### Matching a desired effective electron mass within a set of crystals of two elements

Which of 13 crystals of two elements reaches an effective electron mass of 0.135 mₑ, within 0.010 mₑ? To answer this, I computed the effective electron mass of one candidate at a time with WC in FLEUR. I took the crystal structures from earlier relaxations performed with PBEsol. The following table gives the previously calculated band gap for each candidate.

```
candidate    structure  band gap (eV)
MgTe          wurtzite          2.377
MgSe          wurtzite          2.502
Li3N            P6/mmm          1.074
CsH          CsCl type          2.568
K3Sb          P6_3/mmc          0.445
MgO           wurtzite          3.368
ZnO           wurtzite          0.702
MgSe       zinc blende          2.501
MgS           wurtzite          3.303
BP            wurtzite          0.863
HfO2            rutile          3.938
AlH3              R-3c          2.420
CdS        zinc blende          0.975
```

Earlier results for crystals of two elements show that those with a larger band gap mostly have a larger effective electron mass. I used this trend to guide the choice of candidates.

The search opened with HfO2, which yielded 0.714 mₑ.

Since the result is above the target, the next candidate was K3Sb, with a smaller band gap of 0.445 eV. This gave 0.115 mₑ.

A straight line through the last two results puts the target at a band gap of about 0.562 eV. Of the remaining candidates, ZnO comes closest, at 0.702 eV, and it gave 0.132 mₑ.

This agrees with 0.135 mₑ within the tolerance, so no further candidates needed to be examined.